The search covers 10 crystals that contain nitrogen, looking for a band gap of 2.08 eV with a tolerance of 0.10 eV. Each candidate is calculated separately with HSE06 in VASP 6.6.1. Structural relaxation preceded these calculations and used r2SCAN. The table gives the known mean atomic mass of every candidate.

| candidate | mean atomic mass (u) |
|---|---|
| La2TiS2N2 (P-6m2) | 59.69 |
| LuYN2 (P-3m1) | 72.97 |
| YSc6GaN8 (C2) | 33.78 |
| WMoN2 (P-6m2) | 76.95 |
| ScGa3N4 (Pm) | 38.77 |
| YSc4GaN6 (P2/m) | 35.21 |
| Zr4CN (Cmmm) | 65.15 |
| TiN (zinc blende) | 30.94 |
| GaB2N3 (P3m1) | 22.23 |
| Al4In6As2P7N (Pm) | 58.88 |

The choice is guided by earlier results for crystals that contain nitrogen: in these, a higher mean atomic mass mostly comes with a smaller band gap.

The first candidate is ScGa3N4, with a band gap of 3.45 eV. The value is too high, which points to a higher mean atomic mass. The next candidate, La2TiS2N2 at 59.69 u, gives 0.39 eV. The value is too low, which points to a lower mean atomic mass. The next candidate, Al4In6As2P7N at 58.88 u, gives 0.49 eV. The results so far, read with the rule that directed the search, narrow the mean atomic mass of the wanted crystal to the range from 38.77 u to 58.88 u. No candidate not yet computed falls within it, so the search ends here after three runs. The best approach to the target of 2.08 eV was 3.45 eV, obtained for ScGa3N4.